# Candidates among crystals that contain gallium with a prescribed Debye temperature

Sought: a crystal among 11 crystals that contain gallium whose Debye temperature is 159.10 K, within 10.00 K. The Debye temperature is obtained with MACE-MPA-0+D3(BJ) in MACE, for one candidate at a time.

The volume per atom of each candidate, known from earlier calculations, is listed in the following table.

```
candidate,structure,volume per atom (Å³)
Ga2In2Sb3As,Pmm2,30.120
AlGaBi2O6,R-3,11.490
AlGa3In2Sb3As3,Cm,27.438
Al6GaP7,Cm,20.162
Ga2InN3,Imm2,12.657
Al2GaInSb4,P-4m2,30.196
GaAs,zinc blende,22.843
GaIn3Bi2As2,P-4m2,31.661
ScGa5N6,R3,11.734
LuAl2GaO6,R3,9.949
Al2Ga6P7N,Pm,18.948
```

For crystals that contain gallium, earlier results indicate that the Debye temperature mostly falls as the volume per atom rises. Candidates were therefore chosen on this basis.

The first candidate is AlGaBi2O6, and its Debye temperature comes out as 419.42 K. The last value lies above the target. Moving to a larger volume per atom, AlGa3In2Sb3As3 (27.438 Å³) is calculated, and 240.44 K is obtained. A crystal with a larger volume per atom is required, as the last value is too high. GaIn3Bi2As2, whose volume per atom is 31.661 Å³, yields 164.61 K. The target 159.10 K is thereby met, so this crystal was taken as the one looked for.